**Crystals of space group C2 with a specified band gap**

Which of the 12 crystals of space group C2 has a band gap of 3.880 eV, to within 0.200 eV? Calculations with rSCAN in VASP answer this, taking one candidate at a time. The geometries were taken from a prior relaxation with PBEsol.

The mean atomic mass of each candidate is already known and is listed below.

| candidate | mean atomic mass (u) |
|---|---|
| CoCu | 61 |
| Nb2VCN2 | 46 |
| YSc2In3N6 | 51 |
| SiGeO4 | 27 |
| Si2GeO6 | 25 |
| CaMgZn2Sn2Se8 | 76 |
| ZrSi2O6 | 27 |
| In5As3P2 | 86 |
| SiO2 | 20 |
| SnSiO4 | 35 |
| Si2SnO6 | 30 |
| LaYNb2O8 | 45 |

In earlier results for crystals of space group C2, the band gap mostly falls as the mean atomic mass rises: a higher mean atomic mass goes with a smaller band gap. The candidates are chosen accordingly.

1. The first candidate is SiO2, with a band gap of 6.367 eV.
2. The value is above the target, which calls for a higher mean atomic mass. LaYNb2O8, at 45 u, gives 3.994 eV.

The tolerance is met, and this crystal is the one looked for. The search took two runs.